The aim is to find the biaxial strain in its plane at which the minimum direct gap of GaS (single layer) reaches 1.879 eV, within 0.050 eV. Calculations with PBE in the unnamed code are used to answer this. Calculations are available only at 0, +1.2, +2.4 and +3.6 %, so the question can be answered only for these settings.

The search begins at +1.2 %, where the result is 2.039 eV. Because the value exceeds the target and one run gives no direction, the next calculation is made at +3.6 %, with the result 1.537 eV. According to a linear estimate from the last two runs, the target lies at about +2.0 %. A run at the nearest available setting, +2.4 %, gives 1.778 eV. The target 1.879 eV falls between the results for +1.2 % and +2.4 %, which are adjacent settings. Both miss the tolerance. Closest: +2.4 %, at 1.778 eV. A straight line between the two results crosses the target near +1.9 %.